You vary the share of Se replaced by S for RbBSe3 (P2_1/c) until its lattice parameter b comes to 12.4375 Å within 0.0300 Å. The calculations run in VASP 6.6.1 with r2SCAN. You can run the calculation only at 0, 25, 58.3, 83.3 and 100 %.

You start at 58.3 % and obtain 12.2938 Å. Too low, and with only one point you cannot tell the direction. The next run, at 83.3 %, gives 12.1138 Å. A straight line through the two latest points meets the target at roughly 38 %. At 25 %, the nearest setting, the result is 12.4265 Å. That meets the target within the tolerance. The search ends here, after three runs.